One candidate at a time, r2SCAN calculations in the unnamed plane-wave code give the minimum direct gap of 11 crystals that contain tantalum, until one reaches 3.6 eV within 0.1 eV. Earlier calculations give the formation energy of each candidate, listed below.

| candidate | formation energy (eV/atom) |
|---|---|
| Ba2ScTaO6 (Fm-3m) | −3.505 |
| SrTa2O6 (P-31m) | −3.260 |
| Sr3TaIn3Si2O14 (P321) | −2.773 |
| LiTaCu2Se4 (P-42m) | −0.794 |
| LaTaPb2O6 (I4/m) | −2.469 |
| La2TaN3O (Immm) | −2.025 |
| Mg2TaAlO6 (Fm-3m) | −2.704 |
| LiTaO3 (Amm2) | −2.832 |
| Ca2LaTaO6 (C2/m) | −3.340 |
| Na3TaSe4 (I-43m) | −1.161 |
| Ta2NbAsO10 (Pm) | −2.448 |

Earlier results for crystals that contain tantalum show that those with a higher formation energy mostly have a smaller minimum direct gap, which guides the choice. We start with Mg2TaAlO6, which gives 2.5 eV. The value is below the target. A candidate with a lower formation energy, Ca2LaTaO6 at −3.340 eV/atom, gives 4.2 eV. A straight line through the last two results puts the target at a formation energy of about −3.116 eV/atom. Of those left, SrTa2O6 comes nearest (−3.260 eV/atom) and gives 4.9 eV. SrTa2O6 takes the result further from the target, contrary to expectation from its formation energy. Other factors matter, and the search continues. To lower the result, Sr3TaIn3Si2O14 is chosen for its higher formation energy of −2.773 eV/atom. It gives 3.7 eV. This is within tolerance of the target, 3.6 eV, so this crystal is the one sought. The search took four runs.